This search targets a volume per atom of 11.78 Å³ (within 0.01 Å³) for Al2CoNi (P4/mmm) by varying the biaxial strain in the (110) plane. All runs use SevenNet-0 in SevenNet 0.13.0. Only the settings -3.6, -2.4, -1.2 and 0 % could be computed, so the answer has to be chosen from among them.

I begin at 0 %, where I find 11.84 Å³.

At this point my result was too high. It is known that stretching a crystal usually gives it more volume, so the next setting I chose was −1.2 %, and it yielded 11.78 Å³. This matches the target of 11.78 Å³ within the tolerance, so I stopped the search after two runs.